Reaching a target volume per atom in La2O3 (P-3m1) by varying the share of La replaced by Y

The aim is to find the share of La replaced by Y at which the volume per atom of La2O3 (P-3m1) reaches 15.303 Å³, within 0.100 Å³. Calculations with PET-OMat-S in UPET are used to answer this. Runs can be performed at 0, 25, 50, 75 and 100 %, and at no settings in between.

The first run, at 0 %, gives 16.587 Å³. The opening run sat at one end of the available settings, and the value it produced was too high. The remaining candidates all lie on one side, so 50 % comes next. Its result is 15.267 Å³. The value is close enough to the target, and the search ends after two runs. By interpolation between the results, a value of exactly 15.303 Å³ corresponds to about 48.6 %.